Candidates among crystals of space group P-6m2 for a required mean nearest-neighbour distance

Which of 8 crystals of space group P-6m2 has a mean nearest-neighbour distance of 2.160 Å, within 0.020 Å? The mean nearest-neighbour distance is calculated with rSCAN in VASP 6.6.1, one candidate at a time.

Each candidate is listed with its mean atomic mass, which is known beforehand.

| candidate | mean atomic mass (u) |
|---|---|
| CsSr2AsI2 | 106.15 |
| HfMoN2 | 75.61 |
| Ti2SiGe | 49.11 |
| Pt4GeSn | 161.94 |
| TaNb4C2N3 | 61.86 |
| ScNbN2Cl2 | 39.46 |
| W2MoN3 | 84.28 |
| Nb4WC2N3 | 62.15 |

For crystals of space group P-6m2, a larger mean nearest-neighbour distance has mostly been found together with a higher mean atomic mass in earlier results, and candidates are chosen on this basis.

1. The search is begun with Ti2SiGe, for which 2.589 Å is obtained.
2. Since the result is too high, a lower mean atomic mass is required. The candidate ScNbN2Cl2 (39.46 u) gives 2.148 Å.

This is the crystal that was sought, and the search ends after two runs.